Finding the share of O replaced by S at which PaO2 (fluorite) has a desired density of states near the Fermi level

The aim was to find the share of O replaced by S at which PaO2 (fluorite) attained a density of states near the Fermi level of 1.75 states/eV per atom within 0.04 states/eV per atom. Calculations were performed with PBEsol in the unnamed code. Only the settings 0, 25, 50 and 87.5 % were available for the calculations.

The starting point was 0 %, with a result of 1.03 states/eV per atom. An extreme setting was used first, and its result was too low. This left settings on one side only. Of these, 25 % was calculated next, with a result of 1.24 states/eV per atom. A linear estimate based on the last two runs gave about 86 %, and the next calculation was made at the nearest setting, 87.5 %. It gave 1.75 states/eV per atom. The run at 87.5 % gave 1.75 states/eV per atom, which met the target of 1.75 states/eV per atom, after three runs in total.